For Co3PdSi8 (Cmmm), the goal is a density of 7.08 g/cm³, with a tolerance of 0.20 g/cm³. The setting to vary is the share of Co replaced by Ir, and each run is an LDA calculation in the unnamed plane-wave code. The available runs cover 0, 33.3, 66.7 and 100 % and nothing in between.

We start at 0 % and obtain 5.45 g/cm³. The search began at one boundary of the settings, where the value proved too low. Moving to the only side left, it tries 33.3 % and finds 6.50 g/cm³.

The last two results, joined by a straight line, suggest about 52 %. At 66.7 %, the nearest setting on offer, the value is 7.46 g/cm³. The search ends without a match. The target, 7.08 g/cm³, falls between the results for 33.3 % and 66.7 %, two adjacent settings, yet both miss it by more than the tolerance. The nearest result is 7.46 g/cm³, from 66.7 %. Drawing a straight line between the two results puts the target at roughly 53 %.

The following table collects each run described so far, from first to last.

| share replaced (%) | density (g/cm³) |
|---|---|
| 0 | 5.45 |
| 33.3 | 6.50 |
| 66.7 | 7.46 |